Calculations with r2SCAN in the unnamed plane-wave code were used to find at which strain along [0001] under uniaxial stress the volume per atom of Sc (hcp) came to 24.6 Å³, within 0.1 Å³. Runs were possible only at -4.5, -3, -1.5 and 0 %.

The first calculation was done at 0 % and gave 24.9 Å³. The last value was too high. The next setting, −3 %, was taken from the side indicated by the fact that stretching a crystal usually gives it more volume, and the run gave 24.4 Å³.

From the last two runs, a linear estimate placed the target near −1.8 %. The closest setting that could be used was −1.5 %, where the value was 24.6 Å³. That value was close enough to 24.6 Å³, and the search stopped there, having taken three runs.